The question was which of 12 crystals that contain sulfur had a minimum direct gap of 1.8 eV, within 0.1 eV. The minimum direct gap was calculated with PBE in CP2K 2026.2, one candidate at a time. The calculations started from structures that had already been relaxed with PBEsol. For every candidate, the mean atomic mass had been known beforehand. The values are given below.

| candidate | mean atomic mass (u) |
|---|---|
| ZnCdHgS3 (P3m1) | 79.1 |
| Pb5SeS4 (R-3m) | 124.3 |
| ZnCd2Te2S (P3m1) | 96.2 |
| Pb5TeSe2S2 (R-3m) | 138.6 |
| NaBiS2 (Fdd2) | 74.0 |
| Zn4CdSeS4 (R3m) | 58.1 |
| LiAg2PS4 (I-42m) | 47.7 |
| Pb2TeS5 (C2/c) | 87.8 |
| CsTlP2S6 (Imm2) | 59.2 |
| Zr2HfTiS8 (Amm2) | 55.4 |
| Ta2Te2S9 (Fdd2) | 69.7 |
| Ba3Nb4Pb3S16 (C2/m) | 73.8 |

Previous results had indicated that, among crystals that contain sulfur, a higher mean atomic mass usually meant a smaller minimum direct gap, and candidates were chosen with this in view.

The search began with Ta2Te2S9, which gave 1.0 eV.

Too low a value led to Zr2HfTiS8, whose mean atomic mass of 55.4 u was lower. The calculation gave 1.1 eV.

The value lay below the target. The next candidate therefore had a lower mean atomic mass: LiAg2PS4, with 47.7 u, which gave 1.8 eV.

The crystal examined last was accordingly the one being looked for.